We set out to find which biaxial strain in the (110) plane gives Ba2ZrTiO6 (P4/mmm) a density of 6.210 g/cm³, within 0.020 g/cm³, by calculating with r2SCAN in VASP. Any answer has to come from a short list, since runs are available at -2, -1, 0, +1 and +2 % and nowhere in between.

At 0 %, the starting point, the result is 6.130 g/cm³. At this point the value is too low. It is well established that stretching a crystal usually lowers its density, so -1 % is the sensible next step. It gives 6.215 g/cm³. The result is within the tolerance, so the search finishes after two runs.